Which of these 9 crystals that contain titanium has a formation energy of -0.681 eV/atom, within 0.100 eV/atom? We calculate the formation energy one candidate at a time with PBEsol in the unnamed plane-wave code. Earlier calculations give the volume per atom of each candidate. The table below lists them.

```
candidate           volume per atom (Å³)
TiCu2Mo (P4mm)                     13.64
HfTi3O8 (Immm)                     10.86
TiTaV2O8 (Cm)                      11.98
TiAgRu2 (I-4m2)                    14.43
Hf3TiC4 (P4/mmm)                   11.70
ZrTiSi4 (Amm2)                     15.12
HfTi2NbN4 (C2/m)                   10.16
Zr3TiSi4Ge4 (C222)                 16.36
Ti2AlAg (I4/mmm)                   16.02
```

Earlier results for crystals that contain titanium show that those with a larger volume per atom mostly have a higher formation energy. We use this to choose the next candidate.

For Ti2AlAg, the first candidate, the formation energy is -0.200 eV/atom. Above the target, so a smaller volume per atom is next: ZrTiSi4 with 15.12 Å³. Result: -0.707 eV/atom. So this crystal is the one we were looking for.